Goal: find the biaxial strain in the (010) plane at which the density of TaWMo2Se8 (Pmm2) reaches 8.46 g/cm³, within 0.02 g/cm³. Calculations with GFN1-xTB in tblite. Runs are possible only at 0, +1, +2 and +3 %.

The first calculation, at +3 %, returns 8.19 g/cm³. Current result: too low. Because stretching a crystal usually lowers its density, +2 % is the setting to try next. The run gives 8.33 g/cm³. Drawing a line through the last two results gives about +1.1 %. At +1 % the result is 8.47 g/cm³. That meets the target of 8.46 g/cm³ within tolerance. Search closed after three runs.